### Pressure and the lattice parameter a of GaAlN2 (P4/mmm)

Calculations with LDA in Quantum ESPRESSO 7.5 are used to find the pressure at which GaAlN2 (P4/mmm) attains a lattice parameter a of 2.888 Å, to within 0.003 Å. Calculations are available only at the settings 0, 5, 10 and 20 GPa.

The first run, at 0 GPa, gives 2.904 Å.

Physical reasoning fixes the next step. The present value is too high, and pressure usually shortens the lattice parameters, so the search continues with 5 GPa, giving 2.887 Å.

With the result inside the tolerance, the search is complete after two runs.